Find which of 11 point defects in crystals that contain gallium has a maximum gap near the Fermi level within 0.1 eV of 3.2 eV. Each candidate is calculated in turn, using PBE in VASP.

The candidates and their distances to the site's neighbours, as found in earlier calculations, are given in the table.

```
candidate  crystal structure                                           defect  mean distance to neighbours (Å)
GaAl3N4                   Pm                        C-doped, cell of 32 atoms                           1.9775
GaAs             zinc blende                       Si-doped, cell of 32 atoms                           2.4095
GaP                 wurtzite                       Pb-doped, cell of 36 atoms                           2.6685
AlGaO3                  C2/m                                           25% Mg                           1.9405
AlGa3O6                   R3                       Pb-doped, cell of 40 atoms                           2.2768
MgAlGaO4                 R3m                       Si-doped, cell of 28 atoms                           1.9066
Ti2GaCuO6                 R3                       In-doped, cell of 40 atoms                           2.1734
Al3GaO6                   R3                                         16.7% Si                           1.8338
AlGa3P4                P-4m2                        C-doped, cell of 32 atoms                           2.0470
LiGaAsI                  R3m                                         14.3% Cd                           2.8339
Ga2CdSe4                 I-4  10% Si, −0.5% biaxial strain in the (001) plane                           2.3301
```

We are guided by earlier results for point defects in crystals that contain gallium: where the distance to the site's neighbours is larger, the maximum gap near the Fermi level is mostly smaller.

Candidate 1 is C-doped AlGa3P4, with a maximum gap near the Fermi level of 1.5 eV.

Too low, so Al3GaO6 with 16.7% Si is tried next, with its smaller distance to the site's neighbours of 1.8338 Å. Result: 3.2 eV.

We have found the crystal matching 3.2 eV, after two runs.